Search for a wanted formation energy among crystals of four elements

The goal is a formation energy of -2.66 eV/atom, within 0.10 eV/atom, and the candidates are 11 crystals of four elements. Calculations with PBE in GPAW are done for one candidate at a time.

The known mean atomic mass of all candidates is listed below.

| candidate | structure | mean atomic mass (u) |
|---|---|---|
| YMg2VO6 | Cc | 28.45 |
| CsPbI2Cl | Pmmm | 125.87 |
| Sn2Pb6SeS7 | Imm2 | 111.50 |
| Sr2RuS2O2 | Imm2 | 53.20 |
| ZrTaAlC3 | C2/c | 55.86 |
| K4BiPO5 | Amm2 | 43.30 |
| YTaSi2O8 | I-4m2 | 37.83 |
| CaHgPbSe3 | P-6 | 114.13 |
| MgCdGe2P4 | I-4 | 50.73 |
| ZrTiCrN3 | Imm2 | 38.85 |
| Ag2P2TeS5 | Cm | 56.56 |

Among crystals of four elements, a higher mean atomic mass has mostly gone together with a higher formation energy in earlier results, and the search uses this to choose the next candidate.

The first candidate is ZrTiCrN3, and its formation energy comes out at -1.25 eV/atom. That is too high. A candidate with a lower mean atomic mass is needed, so YMg2VO6 (28.45 u) comes next and gives -2.66 eV/atom. This crystal meets the requirement, and the search ends here.